## Selection of crystals of space group R3 by minimum direct gap

To find which of 14 crystals of space group R3 came to a minimum direct gap of 2.67 eV, within 0.10 eV, candidates were calculated singly in CP2K 2026.2 with rev-vdW-DF2. The crystal structures had been relaxed with PBE before these calculations. Each candidate's mean atomic mass had been known before the search and is given here.

\begin{tabular}{lr}
\hline
candidate & mean atomic mass (u) \\
\hline
Ga5InN6 & 46 \\
Ga2InN3 & 49 \\
TiAg2WS6 & 64 \\
KLiTa2O6 & 50 \\
Hf3Ge3N8 & 62 \\
TiSi5C6 & 22 \\
Li2TaNbO6 & 38 \\
ZrAg2WS6 & 68 \\
ZrSi5C6 & 25 \\
ScAlGaInO6 & 35 \\
HfSi5C6 & 33 \\
HfAg2WS6 & 77 \\
Zr3Ge3N8 & 43 \\
Ge3Sn3N8 & 49 \\
\hline
\end{tabular}

For crystals of space group R3, earlier results indicated that the minimum direct gap was mostly smaller where the mean atomic mass was higher. This rule guided the search.

1. The calculation for ZrAg2WS6, the starting candidate, gave 0.63 eV.
2. To raise the value, Li2TaNbO6 was calculated next, its mean atomic mass being 38 u and thus lower. The result was 4.13 eV.
3. Drawing a straight line through the previous two results pointed to a mean atomic mass of about 51 u. Among those left, KLiTa2O6 (50 u) was closest. Its result was 2.64 eV.

As this crystal met the target of 2.67 eV, it was taken as the result of the search.